**Films that contain mercury: search for a given band gap**

The question was which of 8 films that contain mercury has a band gap of 1.020 eV, within 0.040 eV. We calculated the band gap for one candidate at a time with PBE in VASP.

Values of mean nearest-neighbour distance for all candidates were available from earlier calculations:

| candidate | crystal structure | film | mean nearest-neighbour distance (Å) |
|---|---|---|---|
| CdHg2S3(11-20) | P3m1 | 8.5 Å | 2.509 |
| HgZnTe2(11-20) | R3m | 9.1 Å | 2.688 |
| InHg3(100) | Pmmn | 5.7 Å | 3.259 |
| Cd4HgS5(100) | I-4m2 | 8.4 Å | 2.511 |
| Cd3Hg2Te4Se(100) | I-4m2 | 7.0 Å | 2.776 |
| Zr4CuHg(101) | P4/mmm | 9.3 Å | 2.932 |
| PrHg2(11-20) | P6/mmm | 5.1 Å | 3.270 |
| ZnHg2Te2Se(100) | I-4m2 | 6.7 Å | 2.674 |

Earlier results for films that contain mercury showed that those with a larger mean nearest-neighbour distance mostly have a smaller band gap. This guided the choice of candidates. The search began with Zr4CuHg(101). Its band gap was 0.000 eV. The value was below the target. We moved to a smaller mean nearest-neighbour distance and took CdHg2S3(11-20) (2.509 Å), which gave 1.000 eV. This was the crystal we were looking for, so the search ended after two runs.